The question is which of 9 crystals that contain arsenic reaches a band gap of 1.3 eV within 0.1 eV. Calculations with PBE in GPAW address one candidate at a time. The crystal structures were relaxed beforehand with PBEsol.

Known mean atomic mass for all candidates:

| candidate | structure | mean atomic mass (u) |
|---|---|---|
| AlGaAsP | I2_12_12_1 | 50.65 |
| Sb2As2Te3S3 | Cm | 87.23 |
| GaIn3Sb2As2 | Pmm2 | 100.94 |
| FeAsCl | Pmn2_1 | 55.41 |
| Ga3AsPN | Cm | 54.85 |
| Ga4Sb3As | P-43m | 89.89 |
| CsZr2As2 | I4/mmm | 93.04 |
| PbSbAsO6 | P312 | 55.54 |
| Al2InSbAs2 | I-4m2 | 73.40 |

For crystals that contain arsenic, earlier results indicate that band gaps mostly fall as mean atomic masses rise. Candidates are chosen accordingly. The search begins with Ga4Sb3As, which gives 0.0 eV. Below target. AlGaAsP, whose mean atomic mass is lower at 50.65 u, gives 1.3 eV. This is the crystal that was sought. The search ends.